For Zr3ZnCu2 (Fd-3m), we searched for the pressure yielding a volume per atom of 16.478 Å³ within 0.060 Å³, with each run calculated at the PET-MAD-S 1.6 level in UPET. Runs can be carried out only at 0, 3, 6 and 9 GPa, with no intermediate settings.

A first calculation at 0 GPa gives a value of 17.368 Å³.

It is known that pressure lowers the volume per atom. As the value reached so far is too high, the search moves to the side this points to, where 6 GPa gives 16.492 Å³. The value is within the tolerance, which ends the search.